For HfWSbP (Imm2), the aim is a volume per atom of 18.495 Å³, within 0.040 Å³. The biaxial strain in the (001) plane is varied, and each setting is calculated with PBE in VASP 6.6.1. Runs can be carried out at -2.4, -1.2, 0, +1.2 and +2.4 %, and at no other setting.

At 0 %, the first calculation gives 18.896 Å³.

Because stretching a crystal usually gives it more volume, the search can respond to a value that is too high in a definite way. It continues with -2.4 %. That run gives 18.475 Å³. This meets the target of 18.495 Å³ within the tolerance. Two runs were needed in total.